Matching a target volume per atom within crystals of four elements

I looked for a crystal among 11 crystals of four elements whose volume per atom is 25.154 Å³, allowing 0.500 Å³ either way, using WC in SIESTA 5.4.2 on one candidate at a time.

Below are the candidates with their known mean atomic mass.

| candidate | structure | mean atomic mass (u) |
|---|---|---|
| Ni8Si6GeSn | Amm2 | 51.8 |
| RbKCa2F6 | Fm-3m | 31.9 |
| Cs2GeSnI6 | P4/m | 121.9 |
| ZnGaPS | R3m | 49.5 |
| Ba2LaPO6 | Fm-3m | 54.1 |
| CsGaSO | Pmm2 | 62.7 |
| KBa2Ta3O9 | P-3m1 | 66.7 |
| Ga2In3As3P2 | R3m | 77.1 |
| MgPb2Se2S | P3m1 | 104.8 |
| Ca2LaPC | P4mm | 52.4 |
| Ba2ScTaO6 | Fm-3m | 59.7 |

In earlier results for crystals of four elements, the mean atomic mass and the volume per atom mostly rise together, with a higher mean atomic mass usually meaning a larger volume per atom. This guides my choice.

For ZnGaPS, the first candidate, I get 19.920 Å³. Too low, so I move to a higher mean atomic mass and pick KBa2Ta3O9 (66.7 u). The result is 13.292 Å³. Against the rule of thumb, KBa2Ta3O9 takes the value further from the target. So the mean atomic mass is not the only factor, and the search continues. To bring the value up I go to a higher mean atomic mass: MgPb2Se2S at 104.8 u gives 25.228 Å³. I stopped here, since this crystal fits the target of 25.154 Å³.